The pressure is adjusted until the maximum zone-centre phonon frequency without LO shift of Sc2AlInO6 (R3) lies within 1.00 cm⁻¹ of 662.27 cm⁻¹. Each run uses PBEsol as implemented in the unnamed plane-wave code. The search is restricted to 0, 2, 4 and 6 GPa, since runs are possible at these settings alone.

A first calculation is made at 0 GPa. It yields 644.50 cm⁻¹.

The first run was made at an extreme setting. Its result was too low. This left only the settings on one side as candidates. The next choice was 2 GPa, which gave 653.62 cm⁻¹.

A linear estimate puts the target at roughly 3.9 GPa. The nearest setting, 4 GPa, gives 662.49 cm⁻¹.

This value is within the tolerance. The search ends after three runs.

All runs are collected in the following table. They appear in the order in which they were carried out.

| pressure (GPa) | max. phonon at Γ, no LO shift (cm⁻¹) |
|---|---|
| 0 | 644.50 |
| 2 | 653.62 |
| 4 | 662.49 |